Question: what share of Si replaced by Ge gives CoPd4PtSi3 (Pm) a formation energy of −0.5376 eV/atom, within 0.0100 eV/atom? Runs at several settings with PBEsol in Quantum ESPRESSO answer it. The calculations are limited to 0, 33.3, 66.7 and 100 %, and no other settings are possible.

The first run, at 100 %, gives −0.3958 eV/atom. First run: extreme setting, value too high. Only the settings on one side remain, so 33.3 % comes next. Result: −0.5382 eV/atom. With this, the target −0.5376 eV/atom is met within the tolerance. The search is complete.